For GaInN2 (P3m1), I searched for the biaxial strain in the (11-20) plane that gives a volume per atom of 13.79 Å³ within 0.05 Å³, using calculations with PBE in VASP 6.6.1. My calculations are limited to the settings -3, -1.5, 0, +1.5 and +3 %.

For a starting point I chose +3 %. This gave 14.47 Å³. Because stretching a crystal usually gives it more volume, and my value was too high, I tried 0 % next and obtained 13.91 Å³. Since the change was in the right direction but too small, I continued to -3 % and got 13.43 Å³. Because the target fell between the values at -3 % and 0 %, I picked -1.5 % as a point in between, which gave 13.65 Å³. I found no setting that works. The neighbouring settings -1.5 % and 0 % give results on either side of 13.79 Å³, yet both are outside the tolerance. Of the two, 0 % comes closest with 13.91 Å³, and a linear estimate puts the target at about -0.7 %.